Screening crystals of three elements by formation energy

Using PBE in CP2K, we calculate the formation energy of 11 crystals of three elements one after the other until one of them comes within 0.0400 eV/atom of 0.3416 eV/atom.

We start from results that are already available. Earlier calculations give the following values of volume per atom for the candidates.

| candidate | volume per atom (Å³) |
|---|---|
| Hf4C3N (Pm-3m) | 12.252 |
| Ta2Si3Ge (F222) | 16.520 |
| Ti3NbGe4 (Pmmm) | 16.566 |
| Si2Ge3Sn5 (Cm) | 29.309 |
| Ti3TlN (Pm-3m) | 15.008 |
| Pd2NCl (P4_2) | 19.920 |
| LiZn2Ru (Heusler) | 13.761 |
| Hf2AlNi2 (P4/mbm) | 16.066 |
| TaWN2 (Pmc2_1) | 10.507 |
| LiIn2Ge (Heusler) | 22.752 |
| Ag4WO4 (I4/mmm) | 14.728 |

In crystals of three elements, as earlier results show, the formation energy is mostly higher when the volume per atom is larger. This served as our guide in the search.

We start with LiZn2Ru, which gives -0.1057 eV/atom. The last result falls short, so we go to Pd2NCl, where the volume per atom is larger (19.920 Å³). The calculation gives 0.3527 eV/atom. Since this crystal meets the target, we stop here.